Question: at which biaxial strain in the (001) plane does the density of MnCoNiPd (Pmm2) come to 8.453 g/cm³, within 0.030 g/cm³? I answer it with MACE-MPA-0 calculations in MACE. My choice is limited to 0, +1.5, +3 and +4.5 %.

I begin with 0 % and get 8.971 g/cm³. I need to correct a value that is too high. Given that stretching a crystal usually lowers its density, the setting to try is +3 %. It yields 8.627 g/cm³. A linear estimate gives about +4.5 %. I take +4.5 %, the nearest setting, and get 8.447 g/cm³. That is within the tolerance, so I stop here.

I collect all runs in the table below, earliest first.

\begin{tabular}{lr}
\hline
strain (\%) & density (g/cm³) \\
\hline
0 & 8.971 \\
3 & 8.627 \\
4.5 & 8.447 \\
\hline
\end{tabular}